This section describes a search among 13 crystals that contain bismuth for a mean nearest-neighbour distance of 2.2351 Å, allowing 0.0400 Å. Candidates are calculated one at a time with PET-MAD-S 1.6 in UPET. For every candidate we already know the mean atomic mass, as given in the following table.

| candidate | structure | mean atomic mass (u) |
|---|---|---|
| Ga2In2BiSbP2 | P3m1 | 95.22 |
| Ba2NbBiO6 | P4/mmm | 67.25 |
| ZnSiBi2 | R3m | 127.86 |
| In5BiSb3P | R3m | 117.93 |
| SrAgBi | P6_3/mmc | 134.82 |
| LiBiO3 | P2_1/c | 52.78 |
| Ga2BiSb | Pmm2 | 117.55 |
| Al3BiAs2 | P3m1 | 73.30 |
| Na3Bi | Fm-3m | 69.49 |
| SrLaBi | Imm2 | 145.17 |
| Y3BiSe2O4 | Amm2 | 69.76 |
| Na2CuBiF6 | P4/mmm | 43.25 |
| In4BiSbP2 | Pmm2 | 106.50 |

For crystals that contain bismuth, earlier results indicate that the mean nearest-neighbour distance is mostly larger where the mean atomic mass is higher. The choice of candidates follows this trend.

We begin with In5BiSb3P, whose mean nearest-neighbour distance comes out at 2.7567 Å.

Too high. Following the rule of thumb, we move to a lower mean atomic mass and calculate Al3BiAs2 (73.30 u), which gives 2.5069 Å.

The result lies above the target, and we therefore turn to a crystal with a lower mean atomic mass: LiBiO3, whose mean atomic mass is 52.78 u. It gives 2.0028 Å.

A linear estimate based on the last two points places the target at a mean atomic mass of roughly 62.24 u. We therefore calculate Ba2NbBiO6, whose mean atomic mass of 67.25 u is closest, and obtain 2.2507 Å.

This value lies within the tolerance of the target, so this crystal is the one we were looking for.